Crystals that contain nickel screened by longitudinal speed of sound

This search goes through 12 crystals that contain nickel to find a longitudinal speed of sound of 5.932 km/s, within 0.100 km/s. One candidate is calculated at a time, using MACE-MPA-0 in MACE. Previous calculations provide the mean nearest-neighbour distance for all candidates:

| candidate | mean nearest-neighbour distance (Å) |
|---|---|
| Al4CoNi3Si4 (P2_1/m) | 2.34 |
| NiPt3Si4 (I4mm) | 2.40 |
| Mg2Ni (I4/mcm) | 2.65 |
| MnFeCo3Ni3 (P4mm) | 2.50 |
| NiCuAg4Sb2 (Pmm2) | 2.80 |
| Al6NiPt2Ru3 (Cmmm) | 2.57 |
| CoNiB2 (P4/mmm) | 2.14 |
| NiPd6PtSi4Ge4 (Cm) | 2.45 |
| CoNiSi (half-Heusler) | 2.34 |
| GaNi5P (P4/mmm) | 2.33 |
| Al8CoNi4Ag (P2/m) | 2.44 |
| Li6NiPb2 (P-62m) | 2.74 |

Previous results for crystals that contain nickel suggest a link: a larger mean nearest-neighbour distance mostly comes with a lower longitudinal speed of sound. The choice of candidates follows this.

First comes CoNiSi, with a longitudinal speed of sound of 4.931 km/s.

That is too low, so the next candidate has a smaller mean nearest-neighbour distance: CoNiB2, with 2.14 Å. It gives 8.473 km/s.

A straight line through the last two results puts the target at a mean nearest-neighbour distance of about 2.28 Å. Of the remaining candidates, GaNi5P comes nearest, with 2.33 Å, and gives 5.842 km/s.

This crystal meets the target, which ends the search after three runs.